The task is to find the pressure that gives Sb (R-3m) a volume per atom of 27.82 Å³ within 0.20 Å³. Each run is a PBE calculation in SIESTA 5.4.2. Calculations can only be done at 0, 2, 4, 6 and 8 GPa.

The first run, at 0 GPa, gives 32.50 Å³. So far the value is too high. The next setting follows from the fact that pressure lowers the volume per atom, which points to 4 GPa. Its result is 29.57 Å³. The straight line through the two most recent points crosses the target at about 6.4 GPa. Running at 6 GPa, the nearest option, gives 28.63 Å³. A straight line through the last two runs reaches the target at about 7.7 GPa. The nearest available setting is 8 GPa, which gives 27.83 Å³. That meets the target within the tolerance, and the search ends there.